Here we search for the strain along [001] under uniaxial stress at which the volume per atom of B4AsP3 (I-42m) equals 12.06 Å³ to within 0.01 Å³, using GFN1-xTB in tblite 0.8.0. The workflow supports runs at -3, -2, -1 and 0 % and at no other settings.

The starting point is 0 %, with a result of 12.25 Å³. With the value too high at this point, the physics helps: stretching a crystal usually gives it more volume. Following that, the next setting is −1 %, which gave 12.18 Å³. Drawing a straight line through the last two results puts the target at about −2.7 %. We run at −3 %, the closest setting available, and get 12.06 Å³. With that, the result is within the tolerance and the search is done.